Which of 13 elemental crystals has an elastic constant C13 of 41.6 GPa, within 4.0 GPa? We calculate the elastic constant C13 for one candidate at a time, with SevenNet-l3i5 in SevenNet 0.13.0.

Here is the volume per atom of each candidate, as known from earlier calculations.

```
candidate      volume per atom (Å³)
Ti (hcp)                       17.4
Sc (hcp)                       24.7
Y (hcp)                        32.9
Sn (I4/mmm)                    28.1
Tc (hcp)                       14.6
Cu (P6_3/mmc)                  11.8
Pd (hcp)                       15.5
Au (I4/mmm)                    18.5
Ca (I4/mmm)                    41.8
Be (hcp)                        7.9
Al (hcp)                       16.5
Na (I4/mmm)                    36.7
Te (P3_121)                    35.4
```

Among elemental crystals, a larger volume per atom mostly goes with a lower elastic constant C13, as earlier results show. This guides our next pick. We start with Ti. The result is 107.4 GPa. Above the target. Next comes Sn, with a larger volume per atom of 28.1 Å³. It gives 43.1 GPa. This is the crystal we are looking for, so the search ends.